13 crystals that contain vanadium. Looking for an elastic constant C44 of 105.58 GPa (within 6.00 GPa). One calculation per candidate, PBEsol in GPAW. Known from earlier runs: the formation energy of each candidate. See the table.

```json
[
  {"candidate": "VWSi2Ge2", "structure": "P4/mmm", "formation energy (eV/atom)": -0.2778},
  {"candidate": "VRuN", "structure": "P4/nmm", "formation energy (eV/atom)": -0.6734},
  {"candidate": "V2Ga", "structure": "I4/mmm", "formation energy (eV/atom)": -0.2276},
  {"candidate": "VFe2Sn", "structure": "Heusler", "formation energy (eV/atom)": -0.0774},
  {"candidate": "VNiSi", "structure": "half-Heusler", "formation energy (eV/atom)": -0.3620},
  {"candidate": "VB2", "structure": "P6/mmm", "formation energy (eV/atom)": -0.7789},
  {"candidate": "NbV", "structure": "CsCl type", "formation energy (eV/atom)": 0.0522},
  {"candidate": "V2In", "structure": "I4/mmm", "formation energy (eV/atom)": -0.0024},
  {"candidate": "TiVC2", "structure": "P-4m2", "formation energy (eV/atom)": 0.0066},
  {"candidate": "VRuGe", "structure": "P-6m2", "formation energy (eV/atom)": -0.2709},
  {"candidate": "VRu", "structure": "CsCl type", "formation energy (eV/atom)": -0.2027},
  {"candidate": "TaNbV2C4", "structure": "P4/mmm", "formation energy (eV/atom)": -0.5127},
  {"candidate": "VAlFe2", "structure": "Heusler", "formation energy (eV/atom)": -0.4586}
]
```

We pick using a trend seen before in crystals that contain vanadium. Those with a higher formation energy mostly have a lower elastic constant C44. The trend is not assumed beyond crystals that contain vanadium.

Started with VFe2Sn. Got 73.93 GPa. This is below the target, so a crystal with a lower formation energy is next: VRu, with -0.2027 eV/atom. It gives 109.40 GPa. That matches the target of 105.58 GPa. This is the crystal we looked for.